The task is to identify which of 9 bismuth-doped crystals that contain sulfur has a substitution energy of 4.76 eV, within 0.20 eV. The substitution energy is calculated for one candidate at a time with MACE-MPA-0+D3(BJ) in MACE. The following table summarises the change in volume per atom of the candidates, taken from earlier calculations.

| candidate | crystal structure | defect | change in volume (%) |
|---|---|---|---|
| PtSnS4 | P3m1 | Bi-doped, cell of 36 atoms | 0.61 |
| ZrHfSnS6 | P3m1 | Bi-doped, cell of 36 atoms | 1.78 |
| ZrSnSe2S2 | P3m1 | Bi-doped, cell of 24 atoms | −0.02 |
| WMoSeS3 | P3m1 | Bi-doped, cell of 24 atoms | 4.03 |
| W2SeS3 | P3m1 | Bi-doped, cell of 24 atoms | 4.57 |
| Y2CdS4 | spinel | Bi-doped, cell of 28 atoms | 1.29 |
| Mo2SeS3 | P-3m1 | Bi-doped, cell of 36 atoms | 1.28 |
| WMoSe2S2 | P-6m2 | Bi-doped, cell of 24 atoms | 4.01 |
| Hf2Se3S | P3m1 | Bi-doped, cell of 24 atoms | 4.13 |

For bismuth-doped crystals that contain sulfur, earlier results indicate that the substitution energy is mostly higher where the change in volume per atom is larger. This trend is used to select the next candidate. A first calculation, for Bi-doped ZrSnSe2S2, gives 0.89 eV. To raise the result, the next crystal has a larger change in volume per atom: Bi-doped WMoSe2S2, at 4.01 %. Its calculation gives 5.30 eV. With the result too high, a candidate with a smaller change in volume per atom is selected, namely Bi-doped ZrHfSnS6 at 1.78 %. It yields 4.64 eV. This is the crystal that was sought, and the search ends.